## Which of the crystals that contain sulfur has the wanted minimum direct gap?

Which of 11 crystals that contain sulfur has a minimum direct gap of 3.64 eV, within 0.07 eV? We calculate the minimum direct gap with PBEsol0 in PySCF, one candidate at a time. The structures come from an earlier relaxation with PBE+D3(BJ). The table lists the mean atomic mass of each candidate, which we already know.

```
candidate  structure  mean atomic mass (u)
In4Se3S         P3m1                    91
HfSnSe2S2       P3m1                    87
W2SeS3          P3m1                    90
SnS2       CdI2 type                    61
HfS2       CdI2 type                    81
Al4Se3S         P3m1                    47
SiSeS           P3m1                    46
In4TeSeS2       P3m1                    91
SnSeS           C2/m                    77
SnSeS           P3m1                    77
WMoS4          P-6m2                    68
```

Earlier results on crystals that contain sulfur point to a trend: where the mean atomic mass is higher, the minimum direct gap is mostly smaller. This trend guides the choice.

The first candidate is SnS2. It gives 3.09 eV. We need a higher value, so we choose Al4Se3S, with a lower mean atomic mass of 47 u. Its result is 3.69 eV. This crystal meets the requirement, and we end the search.